Target: a maximum atomic spin moment of 3.648 μB for Mn3IrN (Pm-3m), within 0.020 μB. Setting varied: share of Ir replaced by Ag. Method: r2SCAN in VASP. Structure relaxation was done with PBE prior to the calculations listed here. The data set covers 0, 33.3, 66.7 and 100 % and no other settings.

The search begins at 0 %, with a result of 3.338 μB. The first result, from an end setting, was too low. Settings on one side are all that is left. We try 66.7 % next. The result is 3.602 μB. The direction is right, but the step was too small. A run at 100 % gives 3.644 μB. Result: 100 %, with 3.644 μB. This meets the target. The search used three runs.